The search covers 10 crystals that contain carbon and looks for a mean nearest-neighbour distance of 2.1910 Å ± 0.0200 Å. Each candidate gets its own MS1 calculation in VASP. Already known for each candidate is the mean atomic mass, listed here:

```
candidate  structure  mean atomic mass (u)
TaC        rock salt                 96.48
PdCN2       P6_3/mmc                 36.61
SiC           P6_3mc                 20.05
TaWCN          P-6m2                 97.70
TiTaCN         P-6m2                 63.71
TaNbCN         P-6m2                 74.97
Si9C             I-4                 26.48
Hf3C2         P4/mbm                111.90
ZrTaC2         P-3m1                 74.05
ZrNbC2         P-3m1                 52.04
```

Earlier results for crystals that contain carbon show a trend: the mean atomic masses and mean nearest-neighbour distances mostly rise together. This trend steers the choice of the next candidate.

For ZrTaC2, the first candidate, the calculation gives 2.2729 Å. Since the value is too high, we choose TiTaCN, whose mean atomic mass is lower at 63.71 u. Its result is 2.1990 Å. This is the crystal sought. The search takes two runs in all.